We seek the share of C replaced by Si at which the Poisson's ratio of C (diamond) reaches 0.051 within 0.010, using calculations with Tersoff in LAMMPS 22 Jul 2025. Computations were restricted to 0, 12.5, 50, 87.5 and 100 %.

Starting at 50 %, the result is 0.181. The result is above the target. To find the direction, a second run is made at 12.5 %, which gives 0.119. The result moved toward the target without reaching it, so we continue to 0 %, which gives 0.051. This is within tolerance of the target, and the search ends.

For reference, the complete sequence of runs is tabulated below.

```
share replaced (%)  Poisson's ratio
50                            0.181
12.5                          0.119
0                             0.051
```